At which share of Ni replaced by Co does the mean nearest-neighbour distance of Al2Ni (P-3m1) reach 2.4629 Å, to within 0.0008 Å? Calculations with PET-OMat-S in UPET are used to find out. The choice of settings is limited to 0, 33.3, 66.7 and 100 %, and no further values can be calculated.

Starting at 0 %, we obtain 2.4759 Å. With the first setting already at the limit of the range and its result too high, every remaining candidate lies on one side. Next in line is 66.7 %, with a result of 2.4604 Å. One result at 0 % and another at 66.7 % lie on either side of the target, so we take 33.3 %, which lies between them. The result is 2.4634 Å. That is close enough to the target to count, and the search ends here.